Identifying which of the films that contain aluminium meets a set electron affinity

Calculations with PBEsol in VASP 6.6.1 were run on one candidate at a time to find which of 13 films that contain aluminium had an electron affinity of 4.27 eV, within 0.03 eV.

The following values of band gap, one per candidate, came from earlier calculations.

| candidate | crystal structure | film | band gap (eV) |
|---|---|---|---|
| ScAl2InO6(10-10) | P-3m1 | 8.4 Å | 1.99 |
| Al2CdSnSb4(010) | Cm | 9.0 Å | 0.31 |
| ScAl2N3(10-10) | – | 8 Å, Sc at the surface | 1.74 |
| AlGaO3(110) | C2/m | 8.7 Å | 2.63 |
| TaAlO4(001) | P2/c | 4.9 Å | 2.68 |
| Al5InAs6(010) | Cm | 12.2 Å | 0.92 |
| Al2GaP2N(11-20) | P3m1 | 7.3 Å | 1.37 |
| AlGa2AsP2(11-20) | P3m1 | 3.9 Å | 1.80 |
| Al2O3(11-20) | R-3c | 9.6 Å | 3.28 |
| ZnAlAsSe(11-20) | R3m | 6.0 Å | 0.98 |
| AlGaIn4N6(010) | Cm | 15.3 Å | 0.68 |
| AlAgO2(11-20) | R-3m | 5.8 Å | 1.52 |
| Al3AsP2(100) | Imm2 | 7.8 Å | 1.21 |

The choice was guided by earlier results for films that contain aluminium: in most of them, a larger band gap came with a smaller electron affinity. Starting with ZnAlAsSe(11-20), the result was 4.58 eV. The result was above the target, so the next candidate had a larger band gap. This was Al2GaP2N(11-20) (1.37 eV), which gave 4.25 eV. This crystal was within the tolerance of the target, and the search ended after two runs.